Searching crystals that contain hafnium for a given maximum atomic spin moment

Among 9 crystals that contain hafnium, we are looking for one with a maximum atomic spin moment of 0.6 μB, within 0.1 μB. We compute the maximum atomic spin moment for one crystal after another, using LDA in SIESTA 5.4.2. Before any of this, the structures had already been relaxed with PBE+D3(BJ).

From earlier calculations, we already know the density of states near the Fermi level of each candidate:

```
candidate,structure,DOS within 0.2 eV of the Fermi level (states/eV per atom)
HfVTe4,P2/m,0.57
HfVS4,P-6m2,0.41
HfVPtTe6,P3m1,0.51
ZrHfVSe6,P3m1,0.57
Hf2VS6,C2/m,0.49
Hf2VSe2S4,Cm,0.49
HfVSe3S,P3m1,0.35
Hf2VSe6,C2/m,0.55
HfVS4,P2/m,0.53
```

Among crystals that contain hafnium, earlier results show that a higher density of states near the Fermi level mostly comes with a larger maximum atomic spin moment. This guides which candidate we try next.

Our first choice is HfVS4 (P2/m), and we get 0.9 μB. The result exceeds the target, so a lower density of states near the Fermi level is needed. Hf2VS6 has 0.49 states/eV per atom and gives 0.9 μB. The result exceeds the target. The next choice, HfVS4 (P-6m2), has a lower density of states near the Fermi level of 0.41 states/eV per atom and gives 0.6 μB. So this crystal is the one we wanted, and we are done.